The aim is a lattice parameter c of 7.80 Å (tolerance 0.01 Å) for La2VRuO6 (P4/mmm), to be reached by adjusting the pressure. All runs are carried out with SevenNet at the SevenNet-l3i5 level. Runs are limited to the following settings: 0, 2.5, 5 and 7.5 GPa.

Starting at 5 GPa, the calculation yields 7.76 Å. The current value being too low, the next setting is taken on the side indicated by the fact that pressure usually shortens the lattice parameters. At 0 GPa, 7.84 Å is found. A linear estimate from the last two results places the target near 2.5 GPa. The closest setting available is 2.5 GPa, which yields 7.80 Å. With this result inside the tolerance, the search is complete after three runs.